The aim is to find the biaxial strain in the (001) plane at which NbMoSi2Ge2 (Pm) has a volume per atom of 15.889 Å³, within 0.040 Å³. The runs use PBE in CP2K 2026.2. Runs can be made at -1.5, -0.75, 0, +0.75 and +1.5 % only.

The first run, at +1.5 %, gives 16.259 Å³. The result so far was too high. Since stretching a crystal usually gives it more volume, the next run used +0.75 %. It gave 16.074 Å³. A linear estimate from the last two runs puts the target near 0.00 %. The closest setting is 0 %, which gives 15.890 Å³. The value is within the tolerance of the target, so the search stopped.

Each run described above is listed below. The rows follow the order of the runs.

\begin{tabular}{lr}
\hline
strain (\%) & volume per atom (Å³) \\
\hline
1.5 & 16.259 \\
0.75 & 16.074 \\
0 & 15.890 \\
\hline
\end{tabular}